AlGa2Sb2As (P3m1): biaxial strain in the (0001) plane for a specified volume per atom

The biaxial strain in the (0001) plane that brings the volume per atom of AlGa2Sb2As (P3m1) to 27.169 Å³ ± 0.030 Å³ is sought, using PBEsol in the unnamed plane-wave code. The answer must come from runs at 0, +0.5, +1 and +1.5 %, since these are the only settings that can be computed.

A first calculation at 0 % yields 26.784 Å³. Stretching a crystal usually gives it more volume. As the value is too low, +1 % is the next setting to try. It gives 27.182 Å³. The target is met within the tolerance, which ends the search. By interpolation, the setting for exactly 27.169 Å³ is about +0.967 %.